Calculations with PBE in CP2K search 11 crystals that contain boron for a band gap of 1.83 eV, within 0.10 eV. One candidate is calculated at a time. The table lists the candidates with their mean nearest-neighbour distance. The values come from earlier calculations.

| candidate | structure | mean nearest-neighbour distance (Å) |
|---|---|---|
| B2SbAs | P-4m2 | 2.164 |
| InBSbAs | Pmm2 | 2.316 |
| ZrB2 | P6/mmm | 2.073 |
| RbBSe3 | P2_1/c | 2.378 |
| Sc3BBi | Pm-3m | 2.537 |
| Al3BN4 | P-43m | 1.748 |
| Ca3BPO3 | P6_3/mmc | 1.976 |
| MgB2 | P6/mmm | 2.029 |
| In5B2As3P4 | R3m | 2.390 |
| B2TeS2 | I4_1md | 2.016 |
| GaInB2N4 | P-42m | 1.763 |

In crystals that contain boron, the mean nearest-neighbour distance and the band gap mostly move in opposite directions, as earlier results show. Those with a larger mean nearest-neighbour distance thus tend to have a smaller band gap. This guided the search.

The search starts with RbBSe3. The result is 1.42 eV.

The result is below the target. So the next candidate has a smaller mean nearest-neighbour distance: InBSbAs, at 2.316 Å. It gives 0.00 eV.

For InBSbAs, the value went the wrong way. So the mean nearest-neighbour distance alone does not decide the result. The search goes on. With the result below the target, we continue with Ca3BPO3, whose mean nearest-neighbour distance is smaller at 1.976 Å. It gives 2.40 eV.

A linear estimate from the last two results gives a mean nearest-neighbour distance of about 2.057 Å. The closest remaining crystal is ZrB2, at 2.073 Å. Its result is 0.00 eV.

A straight line through the last two results puts the target at a mean nearest-neighbour distance of about 1.999 Å. Of the remaining candidates, B2TeS2 comes nearest, with 2.016 Å. It gives 1.81 eV.

This crystal is the one sought. The search needed five runs in total.